For Ba2FePbO6 (Fm-3m), the pressure giving a volume per atom of 14.736 Å³, to within 0.070 Å³, was sought through a series of calculations with PET-OMat-S in UPET. The runs were restricted to the following settings: 0, 3, 6, 9 and 12 GPa.

The run at 3 GPa came first and gave 14.304 Å³. The value so far was too low. Since pressure lowers the volume per atom, the next run used 0 GPa, which gave 14.700 Å³. The target of 14.736 Å³ was thereby met within the tolerance, and the search ended after two runs.